Finding an ionisation energy match among films with (001) faces that contain nitrogen

Which of 10 films with (001) faces that contain nitrogen has an ionisation energy of 4.92 eV, within 0.10 eV? Candidates are calculated one by one with PBE in GPAW 26.7.0.

For each candidate, mean nearest-neighbour distance is already known from earlier calculations:

```
candidate     crystal structure    film  mean nearest-neighbour distance (Å)
NbNO(001)                P2_1/c  10.3 Å                               1.9387
YN(001)               rock salt   9.8 Å                               2.3459
TaNO(001)                P2_1/c   7.7 Å                               1.9574
Nb3N5(001)                 Cmcm  15.5 Å                               1.9639
Si2GeN4(001)             P2_1/m  13.6 Å                               1.7429
SiGeN2O(001)               P2_1   9.7 Å                               1.7187
Sc2AlN3(001)               Immm   9.2 Å                               2.0612
AlN(001)              rock salt   4.0 Å                               2.0411
HfNF(001)                   P-1  10.6 Å                               2.0547
ScN(001)              rock salt   4.5 Å                               2.1323
```

The choice follows a trend seen before in films with (001) faces that contain nitrogen. A larger mean nearest-neighbour distance there mostly means a lower ionisation energy.

Starting point NbNO(001), result 6.82 eV. Result too high. Next candidate ScN(001), mean nearest-neighbour distance 2.1323 Å, larger than before. Result 3.35 eV. From a linear estimate, the target lies at a mean nearest-neighbour distance of about 2.0447 Å. AlN(001) has 2.0411 Å and yields 4.97 eV. The result is close enough to 4.92 eV, so this crystal is the one. Search finished.